Finding the thickness of a film with (110) faces that brings SiS2 (I-42d) to a chosen minimum direct gap

This search asks which thickness of a film with (110) faces gives SiS2 (I-42d) a minimum direct gap of 3.554 eV, to within 0.003 eV. Each step is an HSE06 calculation in VASP 6.6.1. Before these calculations, PBE relaxes the crystal structures. Each candidate setting must come from this list: 7.6, 9.5, 11.4 and 13.4 Å.

The first run, at 7.6 Å, gives 3.411 eV.

The search starts at an extreme setting, and the value there is too low. That leaves only one direction to go. Setting 11.4 Å comes next and yields 3.554 eV.

This one is within the tolerance, and the search finishes.